This section determines, by PET-OMat-S+D3(BJ) calculations in UPET, the biaxial strain in the (0001) plane that brings the mean nearest-neighbour distance of WSeS (P-6m2) to 2.4728 Å within 0.0020 Å. Only the settings 0, +1.5, +3 and +4.5 % can be computed.

The first run, at 0 %, gives 2.4619 Å.

The setting +1.5 % is chosen next, since the value so far is too low and stretching a crystal usually moves its atoms apart. The calculation at +1.5 % gives 2.4716 Å.

The deviation from 2.4728 Å is within the tolerance. The search is complete after two runs.